The task is to find the thickness of a film with (0001) faces at which the band gap of AlGaO3 (R-3) reaches 2.72 eV, within 0.04 eV. Each run is a WC calculation in GPAW 26.7.0. These calculations start from structures relaxed with another method, PBE. The set of permitted settings is limited to 4.5, 8.9, 13.4 and 17.9 Å.

The initial run is made at 13.4 Å and gives 3.50 eV. This is too high, and one run does not show which way to go. A second run at 8.9 Å gives 3.47 eV.

Not far enough yet, so the search continues in the same direction to 4.5 Å, which gives 2.73 eV. This is within the tolerance of the target, and the search ends after three runs.